## Progress report: searching crystals of four elements for a chosen volume per atom

Which of the 9 crystals of four elements reaches a volume per atom of 16.776 Å³, within 1.000 Å³? We answer this by calculating candidates one at a time with r2SCAN in the unnamed plane-wave code. The mean atomic mass is already known for each candidate and is listed in the table below.

| candidate | structure | mean atomic mass (u) |
|---|---|---|
| Cs2AuBiI6 | P4/mmm | 143.3 |
| Sc2CdSnO6 | P-6m2 | 41.7 |
| CdHg3SeS3 | Amm2 | 111.2 |
| Sr4NbSbS8 | C2/m | 58.7 |
| Sr2NbSbO6 | Pmm2 | 48.6 |
| CrIn2TeO8 | Cmmm | 44.8 |
| In6SbAs4P | P3m1 | 95.1 |
| Cs2SiI5Br | I4mm | 112.0 |
| Sr3Ta2NbO9 | P-3m1 | 57.4 |

We let earlier results guide the search. For crystals of four elements, those with a higher mean atomic mass have mostly shown a larger volume per atom.

The first candidate is Cs2SiI5Br, and its volume per atom comes out as 42.153 Å³.

That is too high, so the next candidate should have a lower mean atomic mass. We chose Sc2CdSnO6, whose mean atomic mass is 41.7 u, and it gives 13.189 Å³.

From a linear estimate through the last two points, the target corresponds to a mean atomic mass near 50.4 u. The closest candidate left is Sr2NbSbO6, at 48.6 u, which yields 16.935 Å³.

The result lies close enough to 16.776 Å³, which makes this crystal the one we wanted. The search ended after three runs.